# The mean nearest-neighbour distance of BaSb2O6 (P-31m) as a function of biaxial strain in the (0001) plane: work so far

Using PBE in the unnamed plane-wave code, we search for the biaxial strain in the (0001) plane that brings the mean nearest-neighbour distance of BaSb2O6 (P-31m) to 2.094 Å, accepting any result within 0.002 Å. We can run the calculation at -1.2, 0, +1.2 and +2.4 %, but not at settings between these values.

Our first calculation was done at 0 %. It gives 2.105 Å.

Our current value was too high. Physics helps here: stretching a crystal usually moves its atoms apart. That fixes the side of the next setting, −1.2 %, and the run there gave 2.095 Å.

This is within the tolerance. The search ends at −1.2 %, with 2.095 Å, after two runs in total.